Calculations with the unnamed code, using PBE, are employed to determine the biaxial strain in the (001) plane at which the volume per atom of YInN2 (P4/nmm) equals 14.225 Å³ to within 0.020 Å³. Calculations are, however, available only at -0.75, 0, +0.75 and +1.5 %, so the answer must be drawn from these settings alone.

The first run, at 0 %, gives 13.960 Å³.
It is known that stretching a crystal usually gives it more volume. As the result obtained so far is too low, the search moves accordingly to +0.75 %, where the value is 14.088 Å³.
Taking the last two results to lie on a straight line gives an estimate of about +1.55 %, and the run is made at the nearest available setting, +1.5 %. It gives 14.220 Å³.
This falls within the tolerance, and the search concludes after three runs.